Screening of crystals of three elements for a target minimum direct gap

Which of 10 crystals of three elements has a minimum direct gap of 3.373 eV, within 0.200 eV, is determined by calculating the minimum direct gap for one candidate at a time with HSE06 in VASP. All structures had previously been relaxed using PBE.

The table below lists the known mean atomic mass of each candidate.

```
candidate         mean atomic mass (u)
LaScO3 (P3m1)                       46
Cd4Te3Se (P-43m)                   114
LiCuH2 (I-42d)                      18
CsTlBr3 (Fm-3m)                    115
HfSnO4 (P-4m2)                      60
NaSbO3 (R-3)                        39
HfAg4S4 (I-42m)                     82
TiSiO4 (F222)                       23
Al3Sb2As (P3m1)                     67
NaYS2 (R-3m)                        44
```

A trend is known from earlier results for crystals of three elements: a higher mean atomic mass mostly goes with a smaller minimum direct gap. It is applied here to guide the choice. The first candidate is TiSiO4, with a calculated minimum direct gap of 5.340 eV. With the result too high, Al3Sb2As is calculated next, as its mean atomic mass of 67 u is higher. The value obtained is 1.017 eV. The last two results, joined by a straight line, point to a mean atomic mass of about 43 u. The candidate NaYS2, with 44 u, lies closest and gives 4.202 eV. From a straight line through the two most recent points, a mean atomic mass of about 50 u is expected to meet the target. Among those left, LaScO3 (46 u) is nearest, and its result is 5.269 eV. For LaScO3, the result departs from the target, against the expected tendency. This shows that more than the mean atomic mass is involved. The search proceeds. As the last value lies above the target, HfSnO4, with a higher mean atomic mass of 60 u, follows. It yields 3.343 eV. The target of 3.373 eV is met, so this is the crystal that was looked for.